**Searching crystals of four elements for a chosen formation energy**

In this example we search 9 crystals of four elements for one with a formation energy of −1.8080 eV/atom, within 0.0700 eV/atom. Each candidate's formation energy is calculated in turn with r2SCAN in GPAW 26.7.0. For every candidate we already know the mean atomic mass, as shown in the following table.

\begin{tabular}{lrr}
\hline
candidate & structure & mean atomic mass (u) \\
\hline
Rb2GaTlCl6 & P4/mmm & 65.8 \\
SiGeSn4As8 & Pm & 83.9 \\
Al2InAsP2 & Cm & 50.9 \\
Ga2InBi2Sb & P3m1 & 132.3 \\
ZrHfMo2N4 & Pmm2 & 64.7 \\
TaNb3Bi2As2 & Pmm2 & 128.4 \\
TiSiN2O & Cc & 24.0 \\
CuPbPF & P4/mmm & 80.2 \\
Ba2TiSnO6 & Amm2 & 53.7 \\
\hline
\end{tabular}

In earlier results for crystals of four elements, the mean atomic mass and the formation energy mostly rise together, with a higher mean atomic mass going with a higher formation energy. This tells us which candidate to pick. The first candidate is Rb2GaTlCl6. Its formation energy comes out as −1.5177 eV/atom. The result is above the target, so the next candidate should have a lower mean atomic mass. We choose Al2InAsP2, with 50.9 u, and get −0.5991 eV/atom. This time the rule of thumb fails: Al2InAsP2 is further from the target than before. So mean atomic mass is not all that counts, and we keep going. Since the value is too high, we look for a lower mean atomic mass. TiSiN2O has 24.0 u, and its result is −1.8442 eV/atom. This is close enough, so this crystal is our answer after three runs.